**Search for the biaxial strain in the (110) plane at which GaInAsP (P-4m2) reaches a target minimum direct gap**

It is to be determined at which biaxial strain in the (110) plane the minimum direct gap of GaInAsP (P-4m2) reaches 0.953 eV, within 0.006 eV. This is answered by calculations with HSE06@PBE in GPAW. These calculations were performed on structures that had already been relaxed at the PBE level. No setting other than -3.6, -2.4, -1.2 and 0 % can be used in a run.

The initial setting is 0 %, for which the calculation gives 0.864 eV.

The first run was made at the extreme setting of the range, and the value obtained there was too low. Only settings on one side remain, so -2.4 % is run next. It gives 0.950 eV. This result is accepted as within the tolerance, and the search is concluded.